I search 11 crystals of space group P312 for a formation energy of −0.4412 eV/atom, within 0.0800 eV/atom. Each candidate gets its own r2SCAN calculation in VASP.

From earlier calculations, the candidates have the following values of mean nearest-neighbour distance.

```
candidate  mean nearest-neighbour distance (Å)
Ti6V3WSi6                                 2.52
HfGeO4                                    1.78
CdMoSiO6                                  1.86
SrMoSnO6                                  2.01
TiSnO4                                    1.83
HgSbAsO6                                  1.92
Zr6CO                                     2.28
Al10WMo                                   2.74
Al7Rh3WMo                                 2.62
GaBiTeO6                                  1.99
SrGeTeS6                                  2.46
```

For crystals of space group P312, earlier results show the mean nearest-neighbour distance and the formation energy mostly rising together. I use this to pick the next candidate.

1. I start with CdMoSiO6, which gives −2.1739 eV/atom.
2. The value is too low. Next is Ti6V3WSi6, with a larger mean nearest-neighbour distance of 2.52 Å, and it gives −0.7551 eV/atom.
3. From the last two results, a straight line gives about 2.67 Å for the mean nearest-neighbour distance. I take Al7Rh3WMo (2.62 Å), the nearest candidate left, and get −0.3948 eV/atom.

This lies within the tolerance, so the search ends with this crystal after three runs.